# Searching among crystals that contain platinum for a given mean nearest-neighbour distance

We search 12 crystals that contain platinum for a mean nearest-neighbour distance of 2.4149 Å, allowing a deviation of 0.0200 Å. The calculations, one candidate at a time, use PBE in VASP. For each candidate we already know the mean atomic mass, as listed below.

| candidate | structure | mean atomic mass (u) |
|---|---|---|
| TiPtSi2 | Pmc2_1 | 74.8 |
| MgPt6PbO8 | Pm-3 | 95.6 |
| In4Ni3Pt | R3 | 103.8 |
| Fe2Pd3Pt2 | I4/mmm | 117.3 |
| NiPtGe2 | P2_1/m | 99.8 |
| Mn3Pt | Cu3Au type | 90.0 |
| Au6PdPt | P4/mmm | 185.4 |
| Mn3Ni8Pt | P4/mmm | 69.1 |
| Fe2Ni2PdPt3 | Pmm2 | 115.1 |
| LiTiPt2 | Heusler | 111.2 |
| LiPtF6 | R-3 | 39.5 |
| CoPtRu2Si4 | Pm | 71.1 |

Among crystals that contain platinum, earlier results show that the mean nearest-neighbour distance is mostly larger when the mean atomic mass is higher, which gives us a sensible order in which to test the candidates.

We begin the search with MgPt6PbO8, obtaining a mean nearest-neighbour distance of 2.1348 Å.

Too low. A crystal with a higher mean atomic mass should bring us closer, so we try Fe2Pd3Pt2 with 117.3 u, which gives 2.6694 Å.

From the last two results, a linear estimate gives a mean atomic mass of roughly 107.0 u. Among the candidates left, In4Ni3Pt is nearest with 103.8 u. The result is 2.6663 Å.

Too high. A crystal with a lower mean atomic mass should bring us closer, so we try NiPtGe2 with 99.8 u, which gives 2.4212 Å.

With this result the search is over, because this crystal is the one being sought.